Using PBEsol in the unnamed code, I searched for the strain along [001] under uniaxial stress at which the calculated uniaxial stress of Th3B2C3 (P2/m) equals -4.000 GPa to within 0.700 GPa. Calculations can be carried out only at the following settings: -2, -1, +1 and +2 %.

The first run, at -2 %, gave -7.261 GPa.

The value obtained so far was too low. Since more stretching needs more tensile stress, I chose -1 % as the next setting, which gave -3.546 GPa. With this value inside the tolerance, I stopped the search after two runs in total.